Which of 8 crystals that contain cobalt has a transverse speed of sound of 2.83 km/s, within 0.02 km/s? You calculate the transverse speed of sound for one candidate at a time with PET-OMat-S in UPET 0.3.1.

The table below lists the volume per atom of each candidate, taken from earlier calculations.

| candidate | volume per atom (Å³) |
|---|---|
| FeCoRuGe (P3m1) | 12.73 |
| TiTa3Co8 (P3m1) | 12.52 |
| CoRh (Pm) | 12.70 |
| MnCo2Ni4Pt (Pmm2) | 11.69 |
| MnCoB2 (I-4m2) | 8.03 |
| CoCuAg (Imm2) | 13.64 |
| MnFe2Co3Ni6 (Pmm2) | 11.07 |
| CoRu2Si6 (P-3m1) | 14.46 |

Past results for crystals that contain cobalt guide the search. In these crystals a larger volume per atom mostly means a lower transverse speed of sound. First you compute CoRu2Si6 and get 2.65 km/s. Since the value falls short of the target, CoCuAg comes next, with a smaller volume per atom of 13.64 Å³. It gives 2.01 km/s. The result for CoCuAg moves away from the target, against the rule of thumb, so the volume per atom is not all that counts. The search continues. Since the value falls short of the target, MnCo2Ni4Pt comes next, with a smaller volume per atom of 11.69 Å³. It gives 2.82 km/s. That matches the target of 2.83 km/s, and the search ends after three runs.